# Selection of a crystal of prescribed density from crystals that contain palladium

For 16 crystals that contain palladium, the density is computed candidate by candidate with PBEsol in SIESTA until one reaches 10.567 g/cm³ within 0.400 g/cm³.

For guidance, the already known mean atomic mass of the candidates is tabulated below.

| candidate | mean atomic mass (u) |
|---|---|
| LiPd2Sn (Heusler) | 84.62 |
| InNi2Au2Pd2Ge (P3m1) | 113.95 |
| LiFePd2O4 (C2/m) | 42.45 |
| Pd3Pt (Cu3Au type) | 128.59 |
| Nb6PdPt (P4/mmm) | 107.37 |
| NiPdSn2 (Pmn2_1) | 100.63 |
| Pd3Pt (I4/mmm) | 128.59 |
| NiPdSn2 (P-3m1) | 100.63 |
| Ni3PdSi2 (P-3m1) | 56.44 |
| NiPdSi4 (P4/mmm) | 46.24 |
| Mg6PdSb (Amm2) | 46.75 |
| K2PdBr4 (P4/mmm) | 72.03 |
| Pd3Bi2Te2 (R-3m) | 141.77 |
| InAu2PdSb (P3m1) | 147.39 |
| Hf2Pd (I4/mmm) | 154.47 |
| FeNiPdPt (Pmmm) | 104.01 |

For crystals that contain palladium, a higher density is mostly found together with a higher mean atomic mass, according to earlier results. Candidates are chosen accordingly. The first candidate, Pd3Pt (Cu3Au type), gives a density of 14.682 g/cm³. The next candidate, LiPd2Sn, has a lower mean atomic mass of 84.62 u, chosen because the last result was too high. Its result is 9.082 g/cm³. The result is too low. Next is a crystal with a higher mean atomic mass: NiPdSn2 (Pmn2_1), with 100.63 u. It gives 9.328 g/cm³. The last value lies below the target. Moving to a higher mean atomic mass, InNi2Au2Pd2Ge (113.95 u) is calculated, and 12.375 g/cm³ is obtained. Assuming a straight line through the last two results, the target lies at a mean atomic mass of about 106.05 u. Nb6PdPt (107.37 u) is closest and yields 10.617 g/cm³. This crystal is therefore identified as the one sought, and no further candidates are examined.